## Reaching a set volume per atom in TiWN2 (R-3m) by varying the pressure

Goal: find the pressure at which TiWN2 (R-3m) has a volume per atom of 9.502 Å³ (±0.008 Å³). All runs used PET-OMAD-S in UPET. Runs are only available at 0, 1.5, 3 and 4.5 GPa.

I started at 4.5 GPa and got 9.484 Å³. Pressure lowers the volume per atom. With the current value too low, that points to 3 GPa, and the run there gives 9.524 Å³. 3 GPa and 4.5 GPa sit next to each other and their results straddle 9.502 Å³, but both fall outside the tolerance. The nearer one is 4.5 GPa, at 9.484 Å³. A linear estimate between them gives roughly 3.8 GPa.